A target transverse speed of sound among crystals of space group R3

I look for a transverse speed of sound of 3.33 km/s, within 0.05 km/s, among 10 crystals of space group R3. The calculations are done with PBEsol in Quantum ESPRESSO 7.5, one crystal at a time. Here is the mean nearest-neighbour distance of each candidate, as found in earlier calculations.

\begin{tabular}{lr}
\hline
candidate & mean nearest-neighbour distance (Å) \\
\hline
Ba2SrAl3Si3H3 & 2.1301 \\
Mg2TiSiO6 & 1.8539 \\
ScGa3O6 & 1.9425 \\
AlGaIn2O6 & 1.9560 \\
Mg2TiSnO6 & 1.9731 \\
ScAlGa2O6 & 1.9219 \\
Mg2TiGeO6 & 1.8998 \\
Ba3Al3SiGe2H3 & 2.1454 \\
Co4Si3Ge & 2.3120 \\
ScAl2InO6 & 1.9236 \\
\hline
\end{tabular}

Earlier results for crystals of space group R3 show that those with a larger mean nearest-neighbour distance mostly have a lower transverse speed of sound. I use this to guide my choice.

My first choice is ScAlGa2O6, with a result of 4.30 km/s. The result is too high. The next candidate should have a larger mean nearest-neighbour distance, so I take Ba3Al3SiGe2H3, with 2.1454 Å, and obtain 2.99 km/s. A linear estimate from the last two runs gives a mean nearest-neighbour distance of about 2.0874 Å. The closest candidate still available is Ba2SrAl3Si3H3, at 2.1301 Å, and it comes out at 3.34 km/s. The result lies within the tolerance of the target, which makes this the crystal I wanted.